Adjusting pressure to reach a target heat capacity at 300 K in BeO (wurtzite)

The question is at which pressure the heat capacity at 300 K of BeO (wurtzite) reaches 12.66 J/(K·mol of atoms), within 0.04 J/(K·mol of atoms). Calculations with PBEsol in Quantum ESPRESSO are used to answer it. The accessible settings are limited to 0, 3, 6 and 12 GPa, and the answer is therefore confined to these values.

A first calculation was made at 0 GPa. It gave 12.89 J/(K·mol of atoms).

Because the first run was made at the extreme setting and its result was too high, the search can proceed in one direction only. The run at 6 GPa followed and gave 12.45 J/(K·mol of atoms).

A linear estimate from the last two results places the target near 3.1 GPa. The run at 3 GPa, the closest setting available, gave 12.66 J/(K·mol of atoms).

The result agrees with the target of 12.66 J/(K·mol of atoms) within the tolerance, so no further runs are needed. The search took three runs.

The following table lists the runs in the order of their execution.

```
pressure (GPa)  isobaric heat capacity at 300 K (J/(K·mol of atoms))
0                                                              12.89
6                                                              12.45
3                                                              12.66
```